We searched 13 crystals of four elements for a formation energy of -1.1039 eV/atom (within 0.1000 eV/atom). The formation energy of each candidate was computed in turn with PBEsol in VASP 6.6.1.

We start from the mean atomic mass, known in advance for all candidates:

| candidate | mean atomic mass (u) |
|---|---|
| Sr2TiRuO6 (P4/mmm) | 42.02 |
| Ba2GeSnF12 (C2/m) | 43.37 |
| CrFeBi2O6 (R3) | 62.18 |
| CaZnSi2O6 (C2/c) | 25.76 |
| LiAg3C2O6 (P1) | 37.55 |
| AlIn4Sb4As (P4mm) | 104.82 |
| Hf2SiSnO8 (Pmmn) | 52.65 |
| Ga2InSb2N (I-4m2) | 85.30 |
| HfTi2W3N6 (P3m1) | 75.82 |
| Ba2TiFeO6 (P4/mmm) | 47.44 |
| MgCdAgSn (F-43m) | 90.82 |
| ZnBe2Cd2Te5 (R3m) | 94.62 |
| TiTaCu2Ag (I4mm) | 92.76 |

For crystals of four elements, earlier results indicate that the formation energy is mostly higher where the mean atomic mass is higher. We rely on this when choosing candidates. The first candidate is Ba2TiFeO6, with a formation energy of -2.5988 eV/atom. Being below the target, this calls for a candidate with a higher mean atomic mass. HfTi2W3N6, at 75.82 u, gives -1.0433 eV/atom. This meets the target of -1.1039 eV/atom within the tolerance, so the search ends with this crystal.